Sought: a crystal among 8 crystals with the half-Heusler structure with an effective electron mass of 0.285 mₑ, to within 0.020 mₑ. Calculations use LDA in Quantum ESPRESSO 7.5, one candidate after another. The table lists the minimum direct gap for each candidate, taken from earlier calculations.

```
candidate  minimum direct gap (eV)
HfPdSn                        1.29
HfPtGe                        1.35
LiZnAs                        0.76
VCoSn                         1.14
HfNiSn                        1.08
NbCoSi                        1.09
HfPtSn                        1.89
CaMgGe                        1.11
```

Earlier results for crystals with the half-Heusler structure link minimum direct gap and effective electron mass: where the minimum direct gap is larger, the effective electron mass is mostly larger. This rule guides the search.

1. HfPdSn comes first. Its effective electron mass is 0.497 mₑ.
2. Since the value is too high, HfNiSn follows, with its smaller minimum direct gap of 1.08 eV. The result is 0.495 mₑ.
3. That lies above the target. Choosing a smaller minimum direct gap leads to LiZnAs, at 0.76 eV, which gives 0.059 mₑ.

No untried candidate has a minimum direct gap between 0.76 eV and 1.08 eV, which is where the results so far and the search rule put the wanted crystal. The search therefore stops. Its closest result was 0.495 mₑ, for HfNiSn.